# Finding the biaxial strain in the (001) plane that gives Al4SnO8 (C2/m) a set minimum direct gap

The task: find the biaxial strain in the (001) plane that gives Al4SnO8 (C2/m) a minimum direct gap of 3.70 eV, within 0.01 eV. We calculate with PBEsol in VASP 6.6.1. We restrict the search to the settings we can compute, which are -1.5, -0.75, 0, +0.75 and +1.5 %.

We start at 0 %. The result is 3.59 eV.

The value is too low. One run does not show which way to go, so we try −1.5 %. It gives 3.70 eV.

This meets the target of 3.70 eV. The search ends.